The aim is to find which of 10 crystals that contain molybdenum has a phonon-limited resistivity at 300 K of 11.90 μΩ cm, within 0.60 μΩ cm. The phonon-limited resistivity at 300 K is calculated with r2SCAN in the unnamed plane-wave code, one candidate at a time. The Fermi velocity of each candidate is already known from earlier calculations and is listed in the table below.

\begin{tabular}{lr}
\hline
candidate & mean Fermi velocity (×10⁵ m/s) \\
\hline
Nb3Mo (Fm-3m) & 5.895 \\
Ti2RuMo (P4/mmm) & 4.976 \\
IrRuWMo (Pmmm) & 6.293 \\
MoC (WC type) & 5.847 \\
TaMo2 (I4/mmm) & 8.148 \\
TiAlMo2 (P4/mmm) & 4.086 \\
TaWMo (I4mm) & 8.240 \\
Nb2Mo (P-3m1) & 5.602 \\
NbWMo (I4mm) & 8.179 \\
TiVIrMo (F-43m) & 3.532 \\
\hline
\end{tabular}

The search is guided by a trend seen in earlier results for crystals that contain molybdenum, where a higher Fermi velocity mostly comes with a lower phonon-limited resistivity at 300 K.

For TaMo2, the first candidate, the result is 4.14 μΩ cm. The result lies below the target, so the next choice is MoC, with a lower Fermi velocity of 5.847 ×10⁵ m/s. This gives 8.48 μΩ cm. Joining the last two results with a straight line points to a Fermi velocity of about 4.034 ×10⁵ m/s. Among those still untried, TiAlMo2 (4.086 ×10⁵ m/s) is nearest, and its result is 18.97 μΩ cm. A straight line through the last two results puts the target at a Fermi velocity of about 5.273 ×10⁵ m/s. Of the candidates left, Ti2RuMo (4.976 ×10⁵ m/s) comes nearest, and it gave 11.61 μΩ cm. This crystal is therefore the one that was looked for, and the search ends here.